# Finding the share of Mg replaced by Cd that gives Mg2ZnO3 (C2/m) the formation energy we want

To find the share of Mg replaced by Cd at which the formation energy of Mg2ZnO3 (C2/m) comes to −1.38 eV/atom (within 0.06 eV/atom), I did a series of PBEsol calculations with Quantum ESPRESSO. Runs are possible at 0, 25, 50, 75 and 100 % and at no setting in between.

At 0 %, the first result was −2.32 eV/atom. Because the starting run was at the edge of the settings and fell short, the candidates narrowed to one side. Running 25 % gave −1.97 eV/atom. A straight line through the last two runs reaches the target at about 67 %. The nearest setting available is 75 %, which gave −1.38 eV/atom. This lands close enough to the target of −1.38 eV/atom, and the search ended after three runs.